Among 12 crystals that contain antimony, the search is for a crystal with a density of 8.070 g/cm³, allowing 0.200 g/cm³. Each candidate's density is computed in turn with PET-OMat-S in UPET 0.3.1. As a guide, the following table gives the mean atomic mass of each crystal, already known.

```
candidate            mean atomic mass (u)
Ga3B2SbAs3N3 (P31m)                  51.6
AlIn2SbAs2 (P3m1)                    88.0
AlBSbAs (P3m1)                       58.6
AlCdSbS (R3m)                        73.3
InCu2Sb (P4/mmm)                     90.9
Ga3In3SbAs4P (Pm)                    83.8
Mn3Co2PtSb3 (P3m1)                   93.7
B7Sb2As2P3 (R3m)                     40.1
TaNbGe2BiSb (Imm2)                  125.0
AlIn2Sb2P (I-4m2)                    88.5
In2B3Sb3As2 (Cm)                     77.7
ZnGaSbS (R3m)                        72.2
```

For crystals that contain antimony, earlier work suggests a general tendency: where the mean atomic mass is higher, the density is mostly higher as well. The search makes use of this. Beginning with Ga3B2SbAs3N3, the density is found to be 5.596 g/cm³. The last result lies below the target, which points to a crystal with a higher mean atomic mass. In2B3Sb3As2, at 77.7 u, produces 6.074 g/cm³. Too low, then. Moving to a higher mean atomic mass leads to Mn3Co2PtSb3 (93.7 u), for which the calculation returns 8.816 g/cm³. The target should lie near a mean atomic mass of 89.3 u, by a straight line through the last two results. AlIn2Sb2P has 88.5 u, the nearest value left. The calculation gives 4.760 g/cm³. Linear estimation gives a mean atomic mass of about 92.7 u for the target. Among the candidates left, InCu2Sb lies nearest at 90.9 u, and its result is 8.113 g/cm³. This is the crystal the search was meant to find, and it took five runs to reach it.